This search asks at which biaxial strain in the (111) plane the maximum atomic spin moment of MnNi3 (Cu3Au type) reaches 3.40 μB, within 0.01 μB. PBE calculations in CP2K 2026.2 answer it. The crystal structures come from an earlier relaxation with PBEsol. A run is possible at -1, -0.5, 0 and +1 %, and at no setting in between or beyond.

We start at −0.5 % and obtain 3.38 μB. Too low, but one run leaves the direction unknown. We therefore run at +1 %, which yields 3.44 μB. A straight line through the two latest runs hits the target at roughly 0.00 %. At 0 %, the nearest available setting, the result is 3.40 μB. The target, 3.40 μB, is reached within the tolerance, and the search stops.